The aim is to find the pressure at which Hf2GeSnO8 (Cmm2) has a lattice parameter a of 6.63 Å, within 0.01 Å. The lattice parameter a is calculated with PBE in GPAW 26.7.0. The settings at which a run can be performed are 0, 2, 4, 6 and 8 GPa, and no intermediate values are available.

The first run, at 0 GPa, gives 6.73 Å. The current value is too high. Since pressure usually shortens the lattice parameters, the next run moves to 2 GPa, which gives 6.71 Å. By a linear estimate through the last two points, the target lies at about 10.0 GPa. The next run uses 8 GPa and yields 6.63 Å. That lies within the tolerance, so no further run is needed. Total: three runs.